### Screening crystals that contain sulfur by density

The question: which of 15 crystals that contain sulfur has a density of 6.2 g/cm³, within 0.1 g/cm³? We calculate the density with PBEsol in Quantum ESPRESSO 7.5, one candidate at a time. For each candidate we already know the mean atomic mass, shown in the table below.

```
candidate          mean atomic mass (u)
Cd5TeSeS3 (R3m)                    86.5
WMoSO9 (P2/m)                      38.0
TaVS4 (Cmmm)                       60.0
Zn6Cd2SeS7 (P3m1)                  57.5
GaInS2 (Pmn2_1)                    62.2
CaMg3S4 (Pm-3m)                    30.2
Zn3BeS4 (P3m1)                     41.7
MgCo2S4 (spinel)                   38.6
MgZn5S6 (P3m1)                     45.3
BaCSIN (P2_1/m)                    64.5
MgZn2SeS2 (P3m1)                   49.7
BaCu2S2 (I4/mmm)                   65.7
Ti5Se3S (Cm)                       56.5
LaNi2PbS6 (Fm-3m)                  65.6
Ba2Hf7S16 (R-3)                    81.5
```

Earlier results give a guide for crystals that contain sulfur: when the mean atomic mass is higher, the density is mostly higher as well.

1. Our first calculation, for Ti5Se3S, gives 5.5 g/cm³.
2. That is too low, so next we take a crystal with a higher mean atomic mass: BaCu2S2, whose mean atomic mass is 65.7 u. It gives 6.0 g/cm³.
3. Too low, so we move to a higher mean atomic mass and try Ba2Hf7S16 (81.5 u), which gives 6.1 g/cm³.

That matches 6.2 g/cm³ within the tolerance, so this crystal is our answer.